The goal is a change in volume per atom of 0.680 %, within 0.070 %. We test 8 cadmium-doped crystals that contain nitrogen one by one, using HSE06 in the unnamed plane-wave code. The distance to the site's neighbours of the candidates, from earlier calculations, is listed below.

```
candidate  crystal structure                      defect  mean distance to neighbours (Å)
ZnCN2                  I-42d  Cd-doped, cell of 48 atoms                            2.214
ScN                rock salt  Cd-doped, cell of 54 atoms                            2.366
Si2N2O                Cmc2_1  Cd-doped, cell of 40 atoms                            2.120
WN                   WC type  Cd-doped, cell of 36 atoms                            2.334
Sc3InN                 Pm-3m  Cd-doped, cell of 35 atoms                            3.138
MgGa2SiN4              I-42m  Cd-doped, cell of 40 atoms                            2.167
Ti2InN              P6_3/mmc  Cd-doped, cell of 32 atoms                            3.018
NbN                  WC type  Cd-doped, cell of 36 atoms                            2.365
```

Among cadmium-doped crystals that contain nitrogen, those with a larger distance to the site's neighbours mostly have a smaller change in volume per atom, according to earlier results. The search uses this trend.

The search begins with Cd-doped Si2N2O, which gives 2.755 %. Since the value is too high, we try Cd-doped Ti2InN. Its distance to the site's neighbours of 3.018 Å is larger. The result is 0.278 %. Below the target, the search moves to a smaller distance to the site's neighbours and takes Cd-doped ScN (2.366 Å). This gives 0.635 %. This is the crystal sought. In total, three runs were made.